# Locating a crystal with a specified maximum zone-centre phonon frequency without LO shift among crystals of space group Pmm2

Calculations with PET-OMat-S+D3(BJ) in UPET were made, one candidate at a time, to find which of 12 crystals of space group Pmm2 reached a maximum zone-centre phonon frequency without LO shift of 160.3 cm⁻¹, within 20.0 cm⁻¹. The mean atomic mass of each candidate was already known and is listed in the following table.

| candidate | mean atomic mass (u) |
|---|---|
| Al5Sb3Te3 | 80.3 |
| YAgTeS | 89.1 |
| YGa2InN4 | 49.9 |
| AlGaSbP | 62.4 |
| Hf2BrN2Cl | 83.4 |
| CdHgTeSe | 129.9 |
| Zr2BrN2Cl | 54.3 |
| AlAuTeSe | 107.6 |
| ZnCdTeSe | 96.1 |
| ZnHgTeS | 106.4 |
| In3AsP2 | 80.2 |
| Ti2BrN2Cl | 39.9 |

Earlier results for crystals of space group Pmm2 showed that those with a higher mean atomic mass mostly had a lower maximum zone-centre phonon frequency without LO shift, and this guided the choice of candidates.

1. The first candidate was AlAuTeSe, whose maximum zone-centre phonon frequency without LO shift came out as 280.7 cm⁻¹.
2. This was too high, so a crystal with a higher mean atomic mass was tried next: CdHgTeSe, with a mean atomic mass of 129.9 u. It gave 171.6 cm⁻¹.

This was the crystal that had been sought, and the search ended there.